Crystals that contain selenium with a prescribed density

Search among 12 crystals that contain selenium for a density of 5.800 g/cm³, within 0.100 g/cm³. Each candidate is calculated separately with PET-OMat-S, using UPET 0.3.1.

Known in advance for every candidate: the mean atomic mass.

```
candidate	structure	mean atomic mass (u)
Cu2ZnSnSe4	I-42m	78.38
ZnCu2SiSe4	I-4	67.06
Cr2NiSe4	spinel	68.37
Sb2Se8I	I422	91.11
Au2GePbSe4	I-4	123.71
ZnCd2Te2Se	P3m1	104.06
Zn4Te2SeS	C2/m	78.47
MgCd2Se2S	Cmc2_1	73.19
GaSbTe2Se	Imm2	105.13
CdW6PbSe6	P-6	135.46
ZnCd5Se5S	Pm	87.86
Zn7SeS6	Imm2	52.07
```

Among crystals that contain selenium, a higher mean atomic mass has mostly gone with a higher density in earlier results. The search uses this as a guide. We start with CdW6PbSe6. The result is 10.129 g/cm³. Too high, so a lower mean atomic mass is chosen: Cr2NiSe4, at 68.37 u. Result: 5.824 g/cm³. The result is within the tolerance, so this is the crystal that was looked for.